Which of these 12 crystals of space group Cm reaches an effective hole mass of 0.285 mₑ, to within 0.020 mₑ? Candidates were calculated one by one, r2SCAN+rVV10 in VASP. The structures had been relaxed with PBE beforehand. Each candidate already has a calculated band gap from earlier work. These are the values:

| candidate | band gap (eV) |
|---|---|
| Al3GaB2As6 | 0.58 |
| ScInSe3 | 0.91 |
| Cd2TeS | 0.81 |
| Al6Sb3AsP2 | 0.76 |
| ScAlInN3 | 2.13 |
| Al2GaInO6 | 2.51 |
| Ge5SnTe4Se2 | 0.54 |
| Al3GaB2AsP5 | 0.97 |
| Al6Sb3As2P | 0.77 |
| AlGaInN3 | 1.53 |
| Al3GaB2As5P | 0.45 |
| Al3GaB2As4P2 | 0.54 |

Earlier results for crystals of space group Cm show that those with a larger band gap mostly have a larger effective hole mass. That guides the choice here. I started with Ge5SnTe4Se2. Result: 0.191 mₑ. Too low. Moving to a larger band gap, I ran Al6Sb3AsP2 (band gap 0.76 eV) and got 0.234 mₑ. From a straight-line estimate the target should lie at a band gap of about 1.02 eV. Next is Al3GaB2AsP5 (0.97 eV), giving 0.331 mₑ. Linear estimate from the last two points: band gap about 0.87 eV. Nearest candidate left: ScInSe3 at 0.91 eV. Result: 0.470 mₑ. For ScInSe3 the value moved away from the target. The tendency with band gap does not hold here. Since the value is too high, a smaller band gap is needed. Cd2TeS, with 0.81 eV, gives 0.267 mₑ. This crystal meets the target within the tolerance. Total: five runs.